For MgZnCd2S4 (P3m1) we ask which share of Cd replaced by Hg gives a band gap of 0.79 eV within 0.05 eV. The answer comes from a series of PBEsol calculations carried out in GPAW. Only 0, 33.3, 50, 83.3 and 100 % can be chosen as settings for a run.

Our first calculation is at 100 %. It gives 0.63 eV.

The first run used a setting at one end of the range, and its value came out too low. That leaves only settings on one side, so the next run uses 83.3 %, which gives 0.76 eV.

This matches the target of 0.79 eV within the tolerance, so the search stops after two runs.